The task is to find which of 9 films that contain magnesium has an electron affinity of 3.913 eV, within 0.060 eV. We calculate the electron affinity one candidate at a time with PBE+D3 in SIESTA. The structures are relaxed with PBEsol first and then used as they are. For each candidate, the band gap is known from earlier calculations and appears in the following table.

| candidate | crystal structure | film | band gap (eV) |
|---|---|---|---|
| MgO(110) | rock salt | 11.9 Å | 2.187 |
| MgCdTeS(11-20) | P3m1 | 6.5 Å | 2.265 |
| MgGeN2(11-20) | P3m1 | 8.0 Å | 0.761 |
| MgSiO3(001) | C2/c | 7.4 Å | 3.075 |
| MgHg4S5(100) | I-4m2 | 6.2 Å | 1.293 |
| Mg2Cd2HgS5(11-20) | R3m | 8.2 Å | 2.074 |
| Mg4CdO5(010) | Immm | 6.5 Å | 2.309 |
| Mg2SiSnN4(100) | I-4 | 9.4 Å | 0.156 |
| Mg5SeS4(11-20) | R3m | 8.1 Å | 3.213 |

Within films that contain magnesium, a larger band gap mostly means a smaller electron affinity, as earlier results show. This trend steers the selection.

The first calculation, for MgO(110), returns an electron affinity of 2.159 eV. Too low. The next choice is Mg2SiSnN4(100), with a smaller band gap of 0.156 eV, and it returns 4.803 eV. The linear estimate from the last two results points to a band gap near 0.840 eV. We take MgGeN2(11-20) (0.761 eV), the nearest of those left, and get 3.939 eV. The result lies within the tolerance, so this is the crystal we look for, found after three runs.